I search 11 crystals of two elements for a density of 15.7 g/cm³, within 0.5 g/cm³, calculating each candidate in turn with PBE in VASP 6.6.1.

I start from the known mean atomic mass of the candidates, listed here.

```
candidate,structure,mean atomic mass (u)
Ca4Au,Pm-3m,71
WCl,CsCl type,110
SrAl3,Cu3Au type,42
Os3C2,Pm-3m,119
B2Te,Cmmm,50
NiGe2,Pn-3m,68
SnSe2,rutile,92
Nb2B,P6_3/mmc,66
IrSn,NiAs type,155
Ta4O,P4/mmm,148
Os2I,Pn-3m,169
```

Earlier results for crystals of two elements show that those with a higher mean atomic mass mostly have a higher density. I use this to choose the next candidate.

The search begins with WCl. Its density is 12.3 g/cm³. Since this falls short, the next candidate should have a higher mean atomic mass. I choose Ta4O, at 148 u, and get 15.7 g/cm³. That matches the target of 15.7 g/cm³ within the tolerance, and I stop after two runs.